**Tuning the strain along [001] under uniaxial stress to reach a chosen mean nearest-neighbour distance for BP (zinc blende)**

Task: find the strain along [001] under uniaxial stress that gave BP (zinc blende) a mean nearest-neighbour distance of 1.9586 Å, to within 0.0007 Å. The calculations were done with r2SCAN+rVV10 in VASP 6.6.1. Runs could be carried out only at -2.4, -1.6, -0.8 and 0 %, so the search was restricted to these settings.

The search started with a run at 0 %, which gave 1.9602 Å. Given a value that was too high, and given that stretching a crystal usually moves its atoms apart, the search moved to −0.8 %. The calculation returned 1.9568 Å. The search stopped at the neighbouring settings −0.8 % and 0 %. Their results enclosed the target of 1.9586 Å, yet neither came within the tolerance. Of the two, 0 % came closer, giving 1.9602 Å. Interpolating in a straight line gave an estimate of about −0.38 %.